## Finding the pressure that gives SnO2 (rutile) a desired lattice parameter c

The question here is at which pressure the lattice parameter c of SnO2 (rutile) reaches 3.113 Å, within 0.003 Å. Calculations with rigid-ion Morse in LAMMPS are used to answer it. Calculations are available only at the following settings: 0, 5, 10 and 15 GPa.

The search opens with a run at 0 GPa, which gives 3.169 Å. With the result too high, we can rely on a simple physical fact: pressure usually shortens the lattice parameters. The setting that this suggests next is 5 GPa, and it gives 3.149 Å. From a linear estimate based on the last two runs, the target should be reached near 14.0 GPa. The closest setting we can use is 15 GPa, and it yields 3.114 Å. With that, the target is met within the tolerance, and the search ends.